### Search over biaxial strain in the (0001) plane for a set in-plane stress of ZrTiN2 (P-6m2)

ZrTiN2 (P-6m2): which biaxial strain in the (0001) plane gives an in-plane stress of -7.304 GPa, to within 0.900 GPa? Calculations with PBEsol in VASP should answer this. The available settings are -1.5, -0.75, +0.75 and +1.5 %. No runs are possible between or beyond them.

At -0.75 % the result is -4.614 GPa.

-1.5 % next, because the value is too high and more stretching needs more tensile stress. Result: -9.338 GPa.

Between -1.5 % and -0.75 % there is no further setting, and the target of -7.304 GPa sits between them. Neither result is within tolerance. Nearest: -1.5 %, giving -9.338 GPa. Interpolating linearly gives about -1.18 %.